# Finding the biaxial strain in the (0001) plane that gives CdPb3Se3S (R3m) a chosen mean nearest-neighbour distance

Using UPET with PET-OMAD-S, runs at several values of the biaxial strain in the (0001) plane are made until the mean nearest-neighbour distance of CdPb3Se3S (R3m) is within 0.0020 Å of 2.9203 Å. Runs are available only at the following settings: -2, -1, 0, +1 and +2 %.

A first run at 0 % yields 2.9290 Å.

So far the result is too high. It is known that stretching a crystal usually moves its atoms apart, which points the search toward -1 %. That run gives 2.9211 Å.

The result lies within the tolerance, and the search is finished.